# Finding a given effective electron mass within crystals that contain magnesium

Which of 9 crystals that contain magnesium has an effective electron mass of 0.355 mₑ, within 0.009 mₑ? The effective electron mass is calculated with PBEsol in CP2K, one candidate at a time. Earlier calculations provide these band gaps for the candidates:

| candidate | band gap (eV) |
|---|---|
| MgZnCd2Se2S2 (Fmm2) | 1.105 |
| Mg7ZnSe8 (Cmmm) | 0.715 |
| BaMgTe4 (P2_1/c) | 1.048 |
| MgZn2S3 (P3m1) | 2.166 |
| CaMgO2 (R-3m) | 4.279 |
| Mg2HfTiO6 (Fm-3m) | 1.176 |
| BaMgSO (Cmcm) | 2.549 |
| Sr2MgSO6 (Fm-3m) | 1.676 |
| CsMgCl3 (R-3m) | 4.925 |

Earlier results for crystals that contain magnesium show that a larger band gap mostly goes with a larger effective electron mass. This guides the choice.

Candidate one is MgZn2S3, at 0.180 mₑ. This is too low, so the next candidate has a larger band gap: CsMgCl3, at 4.925 eV. It gives 0.399 mₑ. By a linear estimate from the last two results, the target lies near a band gap of 4.371 eV. The closest candidate left is CaMgO2 (4.279 eV), which yields 0.361 mₑ. The search ends here. This crystal meets the target of 0.355 mₑ.